The in-plane stress of ZrHf2Ti2N5 (R3m) as a function of biaxial strain in the (0001) plane

The question for ZrHf2Ti2N5 (R3m) is at which biaxial strain in the (0001) plane its in-plane stress reaches -7.7 GPa, within 0.8 GPa. We answer it with LDA calculations in the unnamed plane-wave code. The calculations can only be run at the following settings: -1.5, -0.75, +0.75 and +1.5 %.

At -0.75 %, the starting point, the result is -3.9 GPa.

Our current result is too high. We know from physics that more stretching needs more tensile stress. This points to -1.5 % as the next setting, and the calculation gives -8.0 GPa.

The result therefore meets the target of -7.7 GPa within the tolerance, and we end the search.